Among 12 films that contain sulfur, I want the one whose electron affinity comes to 3.744 eV within 0.090 eV. The electron affinity is calculated with PBEsol in the unnamed plane-wave code, candidate by candidate.

The band gap of every candidate is known from earlier calculations. I list them here.

| candidate | crystal structure | film | band gap (eV) |
|---|---|---|---|
| Zn2Cd2SeS3(11-20) | R3m | 6.0 Å | 1.87 |
| Sc2TeS2(010) | Immm | 5.1 Å | 1.61 |
| Li2SO4(100) | P2_1/c | 8.1 Å | 5.94 |
| CaSO4(100) | Cmcm | 7.0 Å | 5.75 |
| Cd3Hg2SeS4(100) | I-4m2 | 4.2 Å | 1.45 |
| MgZnCd2S4(11-20) | P3m1 | 8.0 Å | 2.23 |
| Li3PS4(100) | I-42m | 8.3 Å | 2.03 |
| Na2PS3(110) | C2/m | 11.1 Å | 2.80 |
| Zn4TeSe2S(100) | I-42m | 14.2 Å | 0.64 |
| Lu4S5O(100) | C2 | 4.9 Å | 2.09 |
| Ga4CdBi4S(010) | R3m | 4.4 Å | 0.86 |
| ZnGa2S4(101) | I-42m | 13.9 Å | 1.94 |

I go by a trend from earlier results for films that contain sulfur: the ones with a larger band gap mostly have a smaller electron affinity.

The first crystal I calculate is Na2PS3(110), with an electron affinity of 2.175 eV. That is below the target. I move to a smaller band gap and take Zn4TeSe2S(100) (0.64 eV), which gives 4.130 eV. A straight line through the last two results puts the target at a band gap of about 1.07 eV. Of the candidates left, Ga4CdBi4S(010) is nearest (0.86 eV), and it gives 3.700 eV. That is the one. I stop here.